Suppose we need the mean nearest-neighbour distance of SnS2 (CdI2 type) to be 2.39 Å, to within 0.01 Å. At which share of Sn replaced by Pt does that happen? Calculations with r2SCAN+D3(BJ) in VASP can tell us. Keep in mind that runs can only be done at the following settings: 0, 25, 50, 75 and 100 %.

To begin, a run at 0 % yields 2.57 Å.

The first run already used a setting at the end of the range, and its value came out too high. That leaves only the settings on one side of it, so the next run uses 25 %. It gives 2.47 Å.

Next, we draw a straight line through the last two points. It meets the target near 45 %, so we run at 50 %, the closest setting, and get 2.42 Å.

Using a straight line through the two latest results, the estimate is about 65 %. The closest setting we can use is 75 %, and it yields 2.41 Å.

Since the last step helped but did not go far enough, we continue to 100 %, which yields 2.39 Å.

This result is close enough to the target of 2.39 Å, and the search stops here after five runs.